At what share of As replaced by P is the heat capacity at 300 K of ScAs (rock salt) equal to 22.26 J/(K·mol of atoms), within 0.07 J/(K·mol of atoms)? We answer with PBEsol runs in VASP. The search is restricted to 0, 25, 50, 75 and 100 %, since no other settings can be run.

The first run, at 75 %, gives 22.58 J/(K·mol of atoms).

This is too high, and one run cannot show which way to go, so a second run is made at 100 %. It gives 22.22 J/(K·mol of atoms). This is within the tolerance, and the search stops here, after two runs.